Here is the question. At which biaxial strain in the (001) plane does the density of Bi5SbTe5Se4 (Cm) reach 7.50 g/cm³, within 0.02 g/cm³? We answer it with PBE+D3(BJ) calculations in VASP. The catch is that runs exist for -2.4, -1.2, 0, +1.2 and +2.4 % and for nothing in between.

At 0 %, the first run gives 7.59 g/cm³. Right now we are too high. From physics, stretching a crystal usually lowers its density. So the next run should use +2.4 %. That run gives 7.44 g/cm³. Draw a straight line through the last two runs. It hits the target at about +1.4 %. The nearest setting we can use is +1.2 %, and it gives 7.51 g/cm³. This meets the target 7.50 g/cm³ within the tolerance. No more runs are needed.